A search of films that contain zinc by ionisation energy

Among 13 films that contain zinc, I searched for one with an ionisation energy of 5.657 eV, within 0.100 eV. The calculations used r2SCAN+rVV10 in the unnamed code, one candidate per run.

Each candidate's mean nearest-neighbour distance is known from earlier calculations, as follows:

\begin{tabular}{lrrr}
\hline
candidate & crystal structure & film & mean nearest-neighbour distance (Å) \\
\hline
MgZn3O4(11-20) & P3m1 & 6.6 Å & 1.899 \\
ZrZnN2(11-20) & P3m1 & 8.2 Å & 1.964 \\
MgZnO2(11-20) & R3m & 6.5 Å & 1.898 \\
MgZn2Te3(11-20) & P3m1 & 4.4 Å & 2.591 \\
Mg2ZnHgO4(010) & Amm2 & 15.9 Å & 1.968 \\
MgZnTe2(110) & I-42d & 15.5 Å & 2.651 \\
InGaZnO4(11-20) & R3m & 6.7 Å & 1.929 \\
ZnGeO3(001) & Pnma & 10.0 Å & 1.895 \\
ZnInAsTe(11-20) & R3m & 4.3 Å & 2.489 \\
ZnSnAsP(010) & Cc & 4.1 Å & 2.384 \\
ZnMoO4(001) & P2/c & 9.7 Å & 1.814 \\
Zn4TeSe2S(100) & I-42m & 14.2 Å & 2.355 \\
ZnTe(11-20) & P6\_422 & 11.4 Å & 2.612 \\
\hline
\end{tabular}

Earlier results tell us something about films that contain zinc. When the mean nearest-neighbour distance is larger, the ionisation energy is mostly lower. I relied on that.

The first candidate is ZnGeO3(001). Its ionisation energy comes out as 7.332 eV. Too high, so I picked ZnSnAsP(010), whose mean nearest-neighbour distance is larger at 2.384 Å. Its result is 5.407 eV. From the last two runs, a linear estimate gives a mean nearest-neighbour distance of roughly 2.320 Å. Zn4TeSe2S(100) has 2.355 Å, the nearest of those left. The result is 4.830 eV. With Zn4TeSe2S(100), the rule of thumb failed. Other factors besides mean nearest-neighbour distance matter here. With the result too low, we turn to ZrZnN2(11-20), which has a smaller mean nearest-neighbour distance (1.964 Å). Result: 4.513 eV. ZrZnN2(11-20) took the result further from the target. That shows the mean nearest-neighbour distance is only a rough guide. To bring the value up, the next candidate needs a smaller mean nearest-neighbour distance. That is MgZnO2(11-20), with 1.898 Å, which gives 5.659 eV. This is the one. The search among the crystals stops here.